**Identifying, among crystals that contain beryllium, a crystal with the required band gap**

Among 11 crystals that contain beryllium, we seek one whose band gap is 2.70 eV within 0.10 eV, calculating candidates one by one with LDA in FLEUR. Structural relaxation had been carried out in advance with PBEsol.

The mean atomic mass is already known for every candidate and is listed in the following table.

| candidate | mean atomic mass (u) |
|---|---|
| Be4Te3S (P-43m) | 56.36 |
| BeHgF3 (cubic perovskite) | 53.32 |
| BeSiN2 (I-42d) | 16.28 |
| BeCdTeSe (R3m) | 82.00 |
| LiBeP (P4/nmm) | 15.64 |
| BeHgS2 (P3m1) | 68.43 |
| BeGaPt2 (Heusler) | 117.22 |
| Zn2BeS3 (P3m1) | 39.33 |
| ZnBeS2 (R3m) | 34.63 |
| TaBe2 (cubic Laves) | 66.32 |
| Zn3BeTe4 (P3m1) | 89.44 |

Which candidate to try is decided with reference to crystals that contain beryllium, for which earlier work shows that a higher mean atomic mass is mostly accompanied by a smaller band gap.

The calculation for Zn3BeTe4, the first candidate, yields 1.44 eV.

This is too low, so a crystal with a lower mean atomic mass is taken next: Be4Te3S, whose mean atomic mass is 56.36 u. It gives 1.70 eV.

Being too low, the result points towards a lower mean atomic mass. The choice falls on ZnBeS2 (34.63 u), which gives 2.64 eV.

This crystal therefore meets the requirement, and the search is complete.